# Finding a wanted transverse speed of sound among crystals of four elements

The task is to find, among 16 crystals of four elements, a crystal whose transverse speed of sound is 4.60 km/s to within 0.10 km/s. I run PET-OMAD-S calculations in UPET 0.3.1 for one candidate after another.

The following table lists the mean nearest-neighbour distance for every candidate, as known from earlier calculations.

| candidate | mean nearest-neighbour distance (Å) |
|---|---|
| GaInSbAs (Pmm2) | 2.580 |
| La3Ge2N3O4 (I-4m2) | 2.105 |
| Zn2AlCuS4 (I-42m) | 2.281 |
| TiW3C2N2 (P3m1) | 2.154 |
| MgCdHgTe3 (Imm2) | 2.801 |
| Al2Ga4As3P3 (P3m1) | 2.390 |
| Ca2Mg4Bi3Sb (P3m1) | 2.966 |
| ScSnSe2I (I-4m2) | 2.733 |
| TaSi3Ge2C2 (Cm) | 2.035 |
| Si2GeSnC2 (I-4m2) | 2.064 |
| Ba2Mg4SbAs3 (Cm) | 2.834 |
| Ta2NbW2C5 (C2/m) | 2.168 |
| Y2Sc2InN5 (I4/mmm) | 2.253 |
| HfRuWC (P-6m2) | 2.306 |
| La2ZnNiS6 (R-3) | 2.413 |
| SiGe3Sn2N8 (Cm) | 1.947 |

Among crystals of four elements, a larger mean nearest-neighbour distance mostly goes with a lower transverse speed of sound, as earlier results show. This tells me which candidate to try.

The first candidate is MgCdHgTe3. Its transverse speed of sound comes out as 1.32 km/s. That is too low, so I turn to a crystal with a smaller mean nearest-neighbour distance: TaSi3Ge2C2, whose mean nearest-neighbour distance is 2.035 Å. It gives 3.51 km/s. The result lies below the target. Next I take SiGe3Sn2N8, with a smaller mean nearest-neighbour distance of 1.947 Å, and obtain 4.63 km/s. This candidate is the one I wanted, found after three runs.